### Band gap of Ba2ZrPbO6 (Fm-3m) as a function of biaxial strain in the (111) plane

The biaxial strain in the (111) plane is sought at which Ba2ZrPbO6 (Fm-3m) has a band gap of 2.663 eV, with a tolerance of 0.020 eV. Calculations with r2SCAN in GPAW 26.7.0 decide the question. Runs can be performed at -1.5, -0.75, 0, +0.75 and +1.5 %, and at no other setting.

Run 1: at 0 %, result 2.771 eV.

The value exceeds the target, and the direction of the dependence is not yet known. A second run at -0.75 % gives 2.862 eV.

The linear estimate based on the last two runs is +0.89 %. At +0.75 %, the nearest setting available, the result is 2.654 eV.

The deviation from 2.663 eV is within the tolerance. The search is complete after three runs.